We now ask at which strain along [100] under uniaxial stress the maximum zone-centre phonon frequency without LO shift of Si2N2O (Cmc2_1) reaches 1020.5 cm⁻¹, to within 3.0 cm⁻¹, and we answer this with calculations using PET-OMat-S in UPET. In answering this, we are restricted to the settings at which a run can be made, namely -2, -1, 0, +1 and +2 %.

The first run, at 0 %, gives 1046.6 cm⁻¹.

This is too high, and a single run does not tell us which way to move, so we make a second run at +2 %. It gives 1013.5 cm⁻¹.

With the target enclosed by the runs at 0 % and +2 %, we choose +1 %, which lies between them, and the calculation gives 1028.9 cm⁻¹.

The neighbouring settings +1 % and +2 % give results on either side of the target of 1020.5 cm⁻¹, yet neither falls within the tolerance. The closer of the two is +2 %, with 1013.5 cm⁻¹, and a straight line between the two results would reach the target at about +1.5 %.